# In-plane stress of Ba3Si6N4O9 (P3) as a function of biaxial strain in the (0001) plane

For Ba3Si6N4O9 (P3), the aim is an in-plane stress of 3.0 GPa within 0.6 GPa, reached by varying the biaxial strain in the (0001) plane. The runs use SevenNet-l3i5 in SevenNet. Runs can be carried out at -3, -1.5, +1.5 and +3 %, and at no other setting.

At +3 %, the initial run gives 5.8 GPa. Physical reasoning fixes the next step. The present value is too high, and more stretching needs more tensile stress, so the search continues with +1.5 %, giving 2.9 GPa. This satisfies the tolerance, which concludes the search.